At which biaxial strain in its plane does the maximum zone-centre phonon frequency without LO shift of InBiSe3 (single layer) reach 192 cm⁻¹, within 1 cm⁻¹? We answer this with PBE calculations in the unnamed plane-wave code. Only the settings -1.6, -0.8, 0, +0.8 and +1.6 % can be used.

First run: 0 %, giving 188 cm⁻¹. This lies below the target. A second setting, −1.6 %, is tried to find the direction. The result is 195 cm⁻¹. Drawing a straight line through the last two results gives about −0.91 %. At −0.8 %, the nearest setting, the result is 192 cm⁻¹. The target is met within the tolerance, and the search is complete.